## Strain along [0001] under uniaxial stress required for a target uniaxial stress in TiCo6SiGe5 (P-6m2)

The task is to find the strain along [0001] under uniaxial stress at which the uniaxial stress of TiCo6SiGe5 (P-6m2) reaches 3.3 GPa, within 0.6 GPa. This is determined by calculations with PBE in VASP 6.6.1. Permitted settings for the runs: -2, -1, +1 and +2 %.

A first calculation at -1 % yields -3.3 GPa. Given that the present value is too low and that more stretching needs more tensile stress, the appropriate next setting is +2 %. It gives 6.1 GPa.

The linear estimate is +1.1 %. The next run is therefore at +1 %, and it gives 3.1 GPa. This meets the target of 3.3 GPa within the tolerance, and the search stops here.